We are looking for a crystal with a longitudinal speed of sound of 4.597 km/s, within 0.100 km/s, among 12 crystals that contain oxygen. The longitudinal speed of sound of each candidate is calculated with MACE-MPA-0 in MACE, one by one. The table below gives the mean atomic mass, which is known for all candidates:

| candidate | structure | mean atomic mass (u) |
|---|---|---|
| Cu4SiGeSn2O12 | R3 | 39.22 |
| HfTiNb2O8 | Cmm2 | 45.01 |
| Ca3PbO | Pm-3m | 68.69 |
| Ba2SrHf3O9 | P4/mmm | 69.45 |
| LuYSi2O7 | C2 | 39.28 |
| ZrHf3C3O | Pmmm | 84.84 |
| Sc3GaO | Pm-3m | 44.12 |
| YAlO3 | R-3 | 32.78 |
| Zn2SeO | P-4m2 | 56.43 |
| Y2TaNbO8 | Pnc2 | 48.30 |
| Rb4GeO4 | P-1 | 53.17 |
| Zn4TeSeO2 | P-42m | 62.51 |

Past results for crystals that contain oxygen point the way, since a higher mean atomic mass in these crystals has mostly come with a lower longitudinal speed of sound.

1. We start with LuYSi2O7, which comes out at 6.737 km/s.
2. The result is above the target, so we turn to a crystal with a higher mean atomic mass, namely Zn4TeSeO2 (62.51 u), which gives 4.272 km/s.
3. A linear estimate from the last two results points to a mean atomic mass near 59.45 u. Of those still untested, Zn2SeO is closest at 56.43 u, and it comes out at 4.635 km/s.

This is the crystal we were looking for.